Goal of this search: a lattice parameter b of 8.772 Å for Ga4BiSb3 (Pmm2), with a tolerance of 0.002 Å. The setting varied is share of Ga replaced by Al. Calculations use PBEsol in VASP 6.6.1. Each run must use one of the listed settings. These are 0, 25, 50, 75 and 100 %.

The search begins at 0 %, with a result of 8.749 Å.
Because the first run sat at the end of the range and came out too low, only one side can be searched. 25 % is tried next. It yields 8.766 Å.
The change helped, but the target is not reached yet. Next is 75 %, further along. It gives 8.779 Å.
By a straight line through the last two points, the target lies at about 48 %. The run at 50 %, the nearest setting, gives 8.771 Å.
This is within the tolerance. The search ends.